Which of 13 crystals that contain carbon has an electron mean free path at 300 K of 5.01 nm, within 0.60 nm? We calculate the electron mean free path at 300 K one candidate at a time with PBEsol in the unnamed code. Earlier calculations give the Drude plasma energy of each candidate, as the following table lists.

```
candidate,Drude plasma energy (eV)
TiTaC2 (R3m),4.401
ZrNbC2 (R-3m),5.551
Hf2GaC (R-3m),4.473
Sc2BC2 (I4/mmm),3.975
Hf2TaC3 (P-3m1),5.203
HfTiC2 (R-3m),3.560
VWC2 (P-3m1),5.029
TiTaC2 (R-3m),6.199
Zr2HfCN2 (I4/mmm),6.798
TiVC2 (R-3m),4.761
TiC (rock salt),3.610
TaNbC (P3m1),3.000
TiTa2C3 (I4/mmm),6.748
```

We let earlier results guide the choice: for crystals that contain carbon, the electron mean free path at 300 K is mostly shorter where the Drude plasma energy is higher.

First we compute TiTaC2 (R3m) and find an electron mean free path at 300 K of 7.12 nm. The value lies above the target, so the next candidate has a higher Drude plasma energy: TiVC2 at 4.761 eV, giving 5.02 nm. This meets the target 5.01 nm, so this crystal is the one we look for. The search ends after two runs.